Among 12 crystals that contain zinc, the question is which has a minimum direct gap of 2.144 eV, within 0.100 eV. To answer it, candidates are calculated in turn with HSE06 in VASP. Before these calculations, the structures had been relaxed with another method, PBE. Each candidate's mean atomic mass is known from the start and appears in the following table.

```json
[
  {"candidate": "Zn5Te3Se2", "structure": "I-4m2", "mean atomic mass (u)": 86.8},
  {"candidate": "ZnCd3Hg2Se5S", "structure": "P3m1", "mean atomic mass (u)": 102.6},
  {"candidate": "Li6ZnO4", "structure": "P4_2/nmc", "mean atomic mass (u)": 15.5},
  {"candidate": "MgZn3F8", "structure": "Immm", "mean atomic mass (u)": 31.0},
  {"candidate": "ZnCdTeSe", "structure": "I2_12_12_1", "mean atomic mass (u)": 96.1},
  {"candidate": "ZnHgSiSe4", "structure": "I-4", "mean atomic mass (u)": 87.1},
  {"candidate": "La2TiZnO6", "structure": "R-3", "mean atomic mass (u)": 48.7},
  {"candidate": "MgZn2Te3", "structure": "P3m1", "mean atomic mass (u)": 89.6},
  {"candidate": "Zn2As2O7", "structure": "C2/m", "mean atomic mass (u)": 35.7},
  {"candidate": "Mg3ZnO4", "structure": "Cmmm", "mean atomic mass (u)": 25.3},
  {"candidate": "HfZnO3", "structure": "R3c", "mean atomic mass (u)": 58.4},
  {"candidate": "ZnSiN2", "structure": "P2_1/c", "mean atomic mass (u)": 30.4}
]
```

Earlier data on crystals that contain zinc show a tendency that helps here. Those with a higher mean atomic mass mostly have a smaller minimum direct gap, and the next candidate is chosen accordingly.

1. The search starts with ZnSiN2, which gives 4.590 eV.
2. Since the result lies above the target, we turn to a crystal with a higher mean atomic mass. This is HfZnO3, at 58.4 u, and it gives 5.161 eV.
3. The rule of thumb fails for HfZnO3, whose result lies further from the target. Something besides the mean atomic mass plays a part, and the search continues. Since the result lies above the target, we turn to a crystal with a higher mean atomic mass. This is ZnCd3Hg2Se5S, at 102.6 u, and it gives 0.644 eV.
4. Joining the last two results by a straight line, the target falls at a mean atomic mass of roughly 87.9 u. Among those left, ZnHgSiSe4 with 87.1 u is nearest, and its result is 2.207 eV.

That is within the tolerance of the target, and this crystal is the one we wanted.